Our target is a static permittivity of 32.82 for Ba2ZnMoO6 (Fm-3m), within 0.70, and the setting to vary is the pressure. Each run is a PBEsol calculation in the unnamed plane-wave code. The calculations can only be run at a fixed set of settings, however: 0, 4, 8, 12 and 16 GPa.

The opening run is made at 0 GPa and returns 38.91.
The search began at an extreme setting, and the result came out too high. That leaves settings on one side only. Trying 4 GPa next gives 32.39.
That is within the tolerance, so the search stops here.